Target: a bulk modulus of 80.86 GPa, within 8.00 GPa, among 10 crystals of three elements. Each candidate is calculated in turn using r2SCAN in the unnamed code. For each candidate, the mean nearest-neighbour distance from earlier calculations is as follows.

| candidate | structure | mean nearest-neighbour distance (Å) |
|---|---|---|
| LaAlGe | I4_1md | 2.740 |
| In5BN6 | P31m | 1.912 |
| HfTi2C3 | I4/mmm | 2.149 |
| CaLi2Ag3 | P-3m1 | 2.745 |
| LiMgSb | P4/nmm | 2.818 |
| Mg2Cd3Se5 | I-4m2 | 2.608 |
| AgGaS2 | P3m1 | 2.444 |
| TaNbN2 | P-6m2 | 2.206 |
| Al2CoAu | Heusler | 2.605 |
| MoSiGe | I4mm | 2.615 |

For crystals of three elements, earlier data link a larger mean nearest-neighbour distance to a lower bulk modulus in most cases, and this steers the selection.

1. Candidate one is TaNbN2: 345.83 GPa.
2. That is too high. The next candidate has a larger mean nearest-neighbour distance: LiMgSb (2.818 Å), which gives 42.67 GPa.
3. By a linear estimate, the target corresponds to a mean nearest-neighbour distance of about 2.741 Å. Of the remaining candidates, LaAlGe is closest at 2.740 Å. Its result is 75.61 GPa.

The result is close enough to the target, and the search among crystals stops here.